**Crystals of three elements: search by effective hole mass**

We search 9 crystals of three elements for one with an effective hole mass of 1.237 mₑ, within 0.030 mₑ, and calculate each candidate in turn with rev-vdW-DF2 in Quantum ESPRESSO 7.5. For each candidate, we already know the band gap from previous calculations. The table collects these values.

| candidate | band gap (eV) |
|---|---|
| Mo2Se3S (Imm2) | 0.78 |
| InSbS (Pm) | 0.68 |
| GeSiO3 (R-3) | 2.89 |
| SnPbO2 (Pma2) | 1.55 |
| Sn8TeO7 (Cm) | 1.02 |
| GeSn7O8 (Cm) | 1.31 |
| AlBAs2 (Pmm2) | 0.37 |
| Ge2Bi2Te5 (P-3m1) | 0.56 |
| SiSbTe3 (R-3) | 0.37 |

We choose candidates using a trend from earlier results for crystals of three elements: where the band gap is larger, the effective hole mass is mostly larger.

First comes InSbS, with a result of 0.694 mₑ.

The result is too low. Next comes SnPbO2, whose band gap is larger at 1.55 eV, and it yields 1.249 mₑ.

This crystal matches the target of 1.237 mₑ, and the search ends.